Using PBE+D3(BJ) in GPAW, I searched for the biaxial strain in the (0001) plane that brings the density of GaIn3Se2S2 (P3m1) to 5.21 g/cm³, within 0.01 g/cm³. The available settings are -3, -2, -1 and 0 %. No runs are possible between or beyond these values.

At 0 %, the first run gave 4.99 g/cm³. At this point the result was too low. It is known that stretching a crystal usually lowers its density, and that told me which side to search on. The next setting was -2 %, with a result of 5.13 g/cm³. A straight line through the last two runs reaches the target at about -3.1 %. The nearest setting available is -3 %, and it gave 5.21 g/cm³. Since this lies within the tolerance, no further runs were needed. The search took three runs in total.